The aim is to find the share of S replaced by Se at which MgCdS2 (P3m1) has a density of 3.6 g/cm³, within 0.1 g/cm³. Method: PET-OMAD-S in UPET 0.3.1. Calculations can be done at 0, 25, 50, 75 and 100 % and at no other setting.

First run: 25 %, result 3.8 g/cm³. Too high. One point gives no direction, so the next run is at 0 %, with 3.5 g/cm³. This meets the target of 3.6 g/cm³ within the tolerance, and the search ends after two runs. Between the runs, the target of 3.6 g/cm³ lies at about 8.3 %.